Search over share of O replaced by N for a target lattice parameter a in Ba2TaFeO6 (P4/mmm)

This search looks for the share of O replaced by N at which Ba2TaFeO6 (P4/mmm) has a lattice parameter a of 4.027 Å, within 0.001 Å. Each run uses PBE in VASP 6.6.1. Runs are available only at 0, 4.17, 8.33 and 16.67 %.

The first run, at 8.33 %, gives 4.043 Å. This is too high. One run does not show which way to go, so a second run is made at 16.67 %. It gives 4.044 Å. The last step went the wrong way. The next run is at 4.17 %, on the other side. It gives 4.030 Å. A straight line through the last two runs reaches the target at about 1.5 %. The nearest available setting is 0 %. It gives 4.028 Å. The target of 4.027 Å is reached within the tolerance. The search ends here after four runs.